We look for a crystal among 10 crystals that contain titanium whose density is 12.09 g/cm³, to within 0.20 g/cm³. Candidates are calculated one by one with PBEsol in VASP. Each candidate's mean atomic mass is known in advance and appears in the table below.

```
candidate  structure  mean atomic mass (u)
Ti4CdP4S      I4/mmm                 45.98
TiCoNiIr        Pmmm                 89.43
CaTiO2F2         R3m                 26.32
HfTi2NbO8         P2                 41.26
Li3Ti8O16      P-4m2                 24.43
HfTiV2O8        C222                 38.02
TiCdAsP          R3m                 66.54
HfTi3TaN5        R3m                 57.31
TiMoCN            Cm                 42.46
HfTi            C2/m                113.18
```

For crystals that contain titanium, earlier results suggest that a higher mean atomic mass usually comes with a higher density, and the search follows this.

First we calculate HfTi3TaN5, which gives 9.53 g/cm³.

Too low. Moving to a higher mean atomic mass, the search takes TiCoNiIr, at 89.43 u, which returns 12.16 g/cm³.

This is the crystal we were looking for, and the search ends here.